Search over pressure for a prescribed lattice parameter c in Y2GaInO6 (P-6m2)

Calculations with PET-OMAD-S+D3(BJ) in UPET 0.3.1 were used to find the pressure that brings the lattice parameter c of Y2GaInO6 (P-6m2) to 11.6506 Å within 0.0100 Å. Within this data set, the setting takes the values 0, 2, 4 and 8 GPa only.

The search starts at 0 GPa, with a result of 11.7517 Å. Because pressure usually shortens the lattice parameters and the present value is too high, setting 2 GPa was taken next. It gave 11.6988 Å.

A linear estimate based on the last two runs gives about 3.8 GPa. Of the available settings, 4 GPa is closest. It yields 11.6481 Å. The deviation from the target of 11.6506 Å is within the tolerance, and the search ends after three runs.